Calculations with r2SCAN in VASP 6.6.1 are used to identify the strain along [001] under uniaxial stress that brings the band gap of Sc3Al2InN6 (C2) to 1.601 eV, within 0.010 eV. Results can be obtained at -3, -2, -1 and 0 %, and at no other settings.

At 0 %, the first run produces a value of 1.724 eV. The search began at the edge of the range of settings, where the computed value proved too high. All remaining candidates lie on a single side, and among them -2 % is examined next, with a result of 1.597 eV.

The run at -2 %, giving 1.597 eV, satisfies the target of 1.601 eV after two runs. An interpolation between the runs indicates that exactly 1.601 eV corresponds to about -1.94 %.